We looked for the pressure that brings the density of GaSe (P6_3/mmc) to 8.1 g/cm³ (tolerance 0.1 g/cm³), calculating with PBE+D3(BJ) in the unnamed plane-wave code. The settings open to us are limited to -1, 0, 1.8, 4.2, 18, 30, 45 and 60 GPa.

The first run, at 45 GPa, gives 7.8 g/cm³. The value so far is too low. Since pressure raises the density, the next run uses 60 GPa, which gives 8.5 g/cm³. 8.1 g/cm³ falls between the results for 45 GPa and 60 GPa, two adjacent settings, but neither result is within the tolerance, so no setting qualifies. The best is 45 GPa, with 7.8 g/cm³. A straight line between them meets the target at roughly 51.4 GPa.